The task is to identify which of 14 crystals that contain selenium reaches a minimum direct gap of 1.348 eV within 0.090 eV. Calculations with SCAN in VASP treat one candidate at a time.

Each candidate's mean atomic mass is known in advance and appears in the following table.

| candidate | mean atomic mass (u) |
|---|---|
| In2Se3 (Imm2) | 93 |
| Ge3Te2Se (C2/m) | 92 |
| MgSe (NiAs type) | 52 |
| SrZrSeO2 (P4/mmm) | 58 |
| Cd4Se3S (P3m1) | 90 |
| Pb8TeSeS6 (R-3m) | 129 |
| Mg2TeSe (R3m) | 64 |
| Sb2SeO2 (I4/mmm) | 71 |
| PtSe (P4_2/mmc) | 137 |
| CdSe (zinc blende) | 96 |
| Pb4Se3S (P-6m2) | 137 |
| RuSe2 (Pa-3) | 86 |
| OsSe2 (Pnnm) | 116 |
| AlInSe3 (Cm) | 76 |

Among crystals that contain selenium, a higher mean atomic mass mostly goes with a smaller value of minimum direct gap, according to earlier results. The search makes use of this.

For CdSe, the first candidate, the calculation gives 0.931 eV. This result is too low, so the next candidate has a lower mean atomic mass: RuSe2, with 86 u. It gives 0.958 eV. The result lies below the target. The search therefore moves to AlInSe3, whose mean atomic mass is lower at 76 u, and obtains 1.386 eV. With this result the search for a crystal matching 1.348 eV is complete.